A crystal of specified minimum optical phonon frequency from crystals of space group R3m

The 11 crystals of space group R3m are searched for a minimum optical phonon frequency of 25.87 cm⁻¹, within 1.00 cm⁻¹, by calculating one candidate at a time with PET-MAD-S 1.6+D3(BJ) in UPET 0.3.1.

The candidates, with their known mean atomic mass:

\begin{tabular}{lr}
\hline
candidate & mean atomic mass (u) \\
\hline
BaSiN2 & 48.36 \\
Al2Ga5As5P2 & 59.94 \\
In2TeSe & 109.05 \\
B7Sb4P3 & 46.83 \\
CdZnS2 & 60.48 \\
InSbTeSe2 & 104.42 \\
In5As2P3 & 81.69 \\
In6BAs7 & 87.44 \\
MgCd4Te3Se2 & 101.47 \\
Ga5SbAs4 & 77.01 \\
Al7GaP8 & 31.65 \\
\hline
\end{tabular}

Earlier results for crystals of space group R3m show that a higher mean atomic mass mostly goes with a lower minimum optical phonon frequency. This guides the choice among the candidates.

The search starts with B7Sb4P3, whose minimum optical phonon frequency comes out as 60.23 cm⁻¹.

The result is too high, so In5As2P3 follows, with a higher mean atomic mass of 81.69 u. It yields 33.86 cm⁻¹.

The last two results, joined by a straight line, reach the target at a mean atomic mass of about 92.25 u. Of the remaining crystals, In6BAs7 with 87.44 u is closest. It gives 25.45 cm⁻¹.

This crystal meets the target 25.87 cm⁻¹ within the tolerance and ends the search after three runs.